For MoP (WC type), the biaxial strain in the (0001) plane is varied until the volume per atom comes to 14.40 Å³ within 0.02 Å³. Runs use GPAW with PBE. Runs are possible only at -2.4, -1.6, -0.8 and 0 %.

The first run, at 0 %, gives 14.56 Å³.
So far the value is too high. Given that stretching a crystal usually gives it more volume, -1.6 % is run next and produces 14.24 Å³.
Drawing a straight line through the last two runs puts the target at about -0.80 %. The run at -0.8 %, nearest to it, gives 14.40 Å³.
This is within the tolerance, so the search ends.